The defect formation energy of point defects in crystals that contain molybdenum compared with a target value

Among 11 point defects in crystals that contain molybdenum, the question is which has a defect formation energy of 5.34 eV, within 0.20 eV. To answer it, candidates are calculated in turn with PBE+D3(BJ) in GPAW.

Values of the maximum shift of a host atom for all candidates, known from earlier calculations, are given here.

```json
[
  {"candidate": "TaMoSeS3", "crystal structure": "P3m1", "defect": "Se-on-S antisite (site 2 of 3), cell of 24 atoms", "max. shift of a host atom (Å)": 0.040},
  {"candidate": "W3MoSe8", "crystal structure": "P-6m2", "defect": "Se-on-W antisite (site 1 of 2), cell of 36 atoms", "max. shift of a host atom (Å)": 0.179},
  {"candidate": "NbMoS4", "crystal structure": "P-3m1", "defect": "Mo vacancy, cell of 35 atoms", "max. shift of a host atom (Å)": 0.318},
  {"candidate": "Mo4TeSeS6", "crystal structure": "Cm", "defect": "Mo vacancy (site 4 of 4), cell of 23 atoms", "max. shift of a host atom (Å)": 0.557},
  {"candidate": "VMoSe3S", "crystal structure": "P3m1", "defect": "V-on-Mo antisite, cell of 24 atoms", "max. shift of a host atom (Å)": 0.051},
  {"candidate": "WMo3Te2Se6", "crystal structure": "P3m1", "defect": "Te vacancy (site 2 of 2), cell of 35 atoms", "max. shift of a host atom (Å)": 0.058},
  {"candidate": "Ta2WMoS8", "crystal structure": "Pmm2", "defect": "S vacancy (next to 1 Mo and 2 Ta), cell of 23 atoms", "max. shift of a host atom (Å)": 0.088},
  {"candidate": "WMoSe3S", "crystal structure": "P3m1", "defect": "S-on-Mo antisite, cell of 24 atoms", "max. shift of a host atom (Å)": 0.130},
  {"candidate": "VMoSe2S2", "crystal structure": "P3m1", "defect": "S vacancy (next to 3 Mo), cell of 23 atoms", "max. shift of a host atom (Å)": 0.032},
  {"candidate": "WMoTeSe3", "crystal structure": "P3m1", "defect": "Se vacancy (site 2 of 3), cell of 23 atoms", "max. shift of a host atom (Å)": 0.095},
  {"candidate": "Mo2Se3S", "crystal structure": "P3m1", "defect": "S-on-Mo antisite (next to 3 S and 3 Se), cell of 24 atoms", "max. shift of a host atom (Å)": 0.130}
]
```

For point defects in crystals that contain molybdenum, previous results suggest a simple guide: where the maximum shift of a host atom is larger, the defect formation energy is mostly higher as well. The candidates are picked with this in mind. The search starts with the S vacancy in VMoSe2S2, which gives 3.52 eV. Since the result lies below the target, we turn to a crystal with a larger maximum shift of a host atom. This is the Se-on-W antisite in W3MoSe8, at 0.179 Å, and it gives 4.68 eV. Joining the last two results by a straight line, the target falls at a maximum shift of a host atom of roughly 0.263 Å. Among those left, the Mo vacancy in NbMoS4 with 0.318 Å is nearest, and its result is 6.33 eV. The search stops here without a result. Applied to the results so far, the rule used in this search narrows the maximum shift of a host atom of the wanted crystal to the interval from 0.179 Å to 0.318 Å. No untried candidate lies in that interval. The closest computed value is 4.68 eV, which is that of the Se-on-W antisite in W3MoSe8.